The aim is to find, among 9 crystals of space group P3m1, one with a minimum optical phonon frequency of 71 cm⁻¹ (tolerance 1 cm⁻¹). Candidates are calculated one by one using PBE in the unnamed plane-wave code.

For each candidate, the mean nearest-neighbour distance is already known from earlier calculations and is given here.

```
candidate    mean nearest-neighbour distance (Å)
Al3Ga5N8                                   1.931
HgSn2Te2Se                                 3.064
CdSn2Te2Se                                 3.053
GaCuO2                                     1.923
Mg2Zn2TeSe3                                2.563
HgSiN2                                     1.863
ZnSn2Te2Se                                 2.836
GaIn2Sb2N                                  2.448
CsYWMoO8                                   1.950
```

For crystals of space group P3m1, earlier results link a larger mean nearest-neighbour distance to a lower minimum optical phonon frequency in most cases, so candidates were chosen with this in mind.

The search begins with CdSn2Te2Se, whose minimum optical phonon frequency comes out at 32 cm⁻¹. As the result falls short of the target, the next candidate has a smaller mean nearest-neighbour distance. CsYWMoO8 (1.950 Å) yields 31 cm⁻¹. Contrary to the rule of thumb, CsYWMoO8 ended up further from the target. Evidently mean nearest-neighbour distance is not all that counts. The search goes on. With the result too low, the next choice is HgSiN2, which has a smaller mean nearest-neighbour distance (1.863 Å). The calculation gives 71 cm⁻¹. This crystal is therefore the one sought, and the search ends here.